Matching a chosen ionisation energy within films that contain bromine

We are looking for a crystal with an ionisation energy of 6.02 eV, give or take 0.06 eV, among 9 films that contain bromine. Each candidate is calculated in turn with r2SCAN, using GPAW. Values of band gap already calculated for the candidates:

| candidate | crystal structure | film | band gap (eV) |
|---|---|---|---|
| Na3BrCl2(110) | I4/mmm | 11.4 Å | 5.5 |
| CsAuBr3(100) | I4/mmm | 15.3 Å | 1.2 |
| Mg4PBr5(10-10) | P-62m | 20.4 Å | 2.8 |
| NaBrO3(001) | P2_13 | 6.7 Å | 4.9 |
| KSn2AsBr2(11-20) | P-6m2 | 8.3 Å | 0.8 |
| CsGeBr2Cl(010) | Cm | 16.0 Å | 2.6 |
| MgInBr3(001) | Pnma | 22.7 Å | 2.3 |
| CaBrCl(110) | P2/m | 10.6 Å | 5.2 |
| BaBr2(001) | Pnma | 4.9 Å | 5.6 |

Among films that contain bromine, a larger band gap has mostly gone with a higher ionisation energy in earlier results. The search uses this as a guide.

Starting with KSn2AsBr2(11-20): 4.29 eV. The value falls short, so we pick NaBrO3(001), with a larger band gap of 4.9 eV. Result: 7.08 eV. By a linear estimate the target sits at a band gap of about 3.3 eV, so the next candidate is Mg4PBr5(10-10), with 2.8 eV, the nearest of those left. Result: 5.67 eV. Left the search there after three runs. On present results and the search rule, the wanted band gap lies between 2.8 eV and 4.9 eV, but no candidate left untried comes within those bounds. The nearest miss was Mg4PBr5(10-10) at 5.67 eV.